Which of 8 crystals of space group Fm-3m that contain oxygen has an effective electron mass of 0.49 mₑ, within 0.01 mₑ? The effective electron mass is calculated with PBE in CP2K, one candidate at a time. Before these calculations, the structures had been relaxed with r2SCAN. The minimum direct gap of the candidates, from earlier calculations, is as follows.

| candidate | minimum direct gap (eV) |
|---|---|
| Sr2ZrHfO6 | 3.51 |
| Ba2ZrHfO6 | 3.32 |
| Sr2HfPbO6 | 2.65 |
| Ba2TiSnO6 | 2.86 |
| Ca2ZrHfO6 | 3.50 |
| HfTiGe2O6 | 1.75 |
| Sr2TiPbO6 | 1.98 |
| Mg2ZrHfO6 | 0.73 |

The choice is guided by earlier results for crystals of space group Fm-3m that contain oxygen, in which a larger minimum direct gap mostly comes with a larger effective electron mass.

Our first choice is HfTiGe2O6, and its effective electron mass is 0.28 mₑ.

To bring the value up, we pick a crystal whose minimum direct gap is larger: Sr2ZrHfO6, at 3.51 eV. The result is 0.48 mₑ.

Its value matches the target of 0.49 mₑ within the tolerance, and the search stops after two runs.